# Looking among films that contain tellurium for one with a given electron affinity

Out of 8 films that contain tellurium, which one has an electron affinity of 2.781 eV within 0.060 eV? Candidates are calculated one at a time with PBE in GPAW to answer this. For each candidate, the band gap is known from previous calculations and is shown below.

| candidate | crystal structure | film | band gap (eV) |
|---|---|---|---|
| NaAuTe(11-20) | P6_3/mmc | 4.7 Å | 0.536 |
| Cd2TeSe(110) | – | 9 Å, Se at the surface | 1.111 |
| Ge2SnTeSe2(11-20) | P3m1 | 8.3 Å | 0.791 |
| Te5Se(100) | C2 | 11.7 Å | 0.552 |
| CdSnTeSe(11-20) | R3m | 6.5 Å | 1.355 |
| PtTeSe(11-20) | P-3m1 | 3.9 Å | 0.295 |
| InAuTe2(11-20) | R3m | 9.3 Å | 0.788 |
| YCuTeO(11-20) | P3m1 | 6.0 Å | 1.431 |

In earlier results for films that contain tellurium, those with a larger band gap have mostly had a smaller electron affinity, and this guides the choice here.

The search begins with Ge2SnTeSe2(11-20), for which the electron affinity is 4.051 eV. The result is too high, so a crystal whose band gap is larger comes next. That is YCuTeO(11-20) (1.431 eV), which gives 2.743 eV. This is the one we were after, which ends the search after two runs.